Selecting, from films with (11-20) faces that contain oxygen, a crystal of given electron affinity

Calculations with LDA in CP2K 2026.2 are used to find, among 10 films with (11-20) faces that contain oxygen, a crystal with an electron affinity of 4.695 eV, within 0.100 eV. The candidates are treated one at a time.

The band gap of each candidate is known from earlier calculations and is listed in the following table.

| candidate | crystal structure | film | band gap (eV) |
|---|---|---|---|
| ScZnAlO4(11-20) | R3m | 6.5 Å | 2.7 |
| KScO2(11-20) | R-3m | 4.8 Å | 2.3 |
| Mg2Zn5Cd3O10(11-20) | – | 8 Å, Mg at the surface | 1.1 |
| CdGeO3(11-20) | R-3c | 5.3 Å | 1.3 |
| LaCuO2(11-20) | R-3m | 5.8 Å | 1.6 |
| ZnCdO2(11-20) | – | 8 Å, Cd at the surface | 0.7 |
| LaYO3(11-20) | P3m1 | 7.6 Å | 2.9 |
| MgZn2CdO4(11-20) | P3m1 | 6.5 Å | 1.4 |
| Zn5Cd3Hg2O10(11-20) | – | 8 Å, Hg at the surface | 1.0 |
| Zn5Cd3Sn2O10(11-20) | – | 8 Å, Sn at the surface | 1.3 |

As earlier results for films with (11-20) faces that contain oxygen show, those with a larger band gap mostly have a smaller electron affinity, and this relationship informs the order in which candidates are examined.

1. Starting with Zn5Cd3Sn2O10(11-20), the calculated electron affinity is 4.287 eV.
2. The result is below the target, which points to a crystal with a smaller band gap. For Mg2Zn5Cd3O10(11-20), with a band gap of 1.1 eV, the value obtained is 4.715 eV.

This crystal is therefore the one that was sought, and the search ends after two runs.